Finding a given effective electron mass among crystals that contain aluminium

The target is an effective electron mass of 0.468 mₑ, within 0.006 mₑ, among 8 crystals that contain aluminium. Each candidate's effective electron mass is calculated in turn with PBE+D3 in CP2K 2026.2. Structure relaxation was done earlier, with PBE. Below is the minimum direct gap of each candidate, taken from earlier calculations.

```
candidate   structure  minimum direct gap (eV)
AlBiO3           R-3c                     2.55
AlGaIn2S6          Cm                     1.26
Al2InN3            Cm                     1.83
AlInS3            R-3                     1.43
Al6GaSbAs6       Imm2                     0.96
Al2GaInO6          Cm                     2.18
AlInO3            R3c                     2.30
AlGa3O6            Cm                     2.52
```

Earlier results for crystals that contain aluminium point to a rule that holds for most of them: a larger minimum direct gap goes with a larger effective electron mass. The candidates were picked on that basis.

First candidate: Al6GaSbAs6, giving 0.103 mₑ. That is too low, so the next candidate has a larger minimum direct gap: AlGa3O6, at 2.52 eV. It gives 0.263 mₑ. Below the target. AlBiO3 has a larger minimum direct gap, 2.55 eV, and gives 0.469 mₑ. This is the crystal I was looking for, so the search ends here.